Goal: find which of 13 crystals that contain germanium has a static permittivity of 21.31, within 0.60. We calculate the static permittivity one candidate at a time with PBE in VASP. For a start, here is the minimum direct gap of each candidate from earlier calculations.

| candidate | minimum direct gap (eV) |
|---|---|
| SiGe5N8 (I-4) | 2.04 |
| ZrPtGe (half-Heusler) | 1.74 |
| ZnGeN2 (P2_1/c) | 1.49 |
| SiGe3N4O2 (P1) | 3.11 |
| SiGe3O8 (C2) | 3.61 |
| CsRbGeF6 (F-43m) | 5.97 |
| Si3Ge3N8 (P-6) | 3.01 |
| Mg4SiGeO8 (C2/m) | 3.34 |
| GeSiC2 (P-4m2) | 1.86 |
| HfGeO4 (P-42_1m) | 2.29 |
| SiGeO4 (Pmn2_1) | 2.56 |
| LiGeBO4 (I-4) | 4.87 |
| Si3Ge3N8 (R3) | 2.91 |

Earlier results for crystals that contain germanium show that those with a larger minimum direct gap mostly have a lower static permittivity, which helps pick the next candidate. The first run is SiGeO4, giving 13.46. Too low, so we chose ZrPtGe, with a smaller minimum direct gap of 1.74 eV. It gives 21.44. That matches 21.31 within the tolerance, so this is our crystal.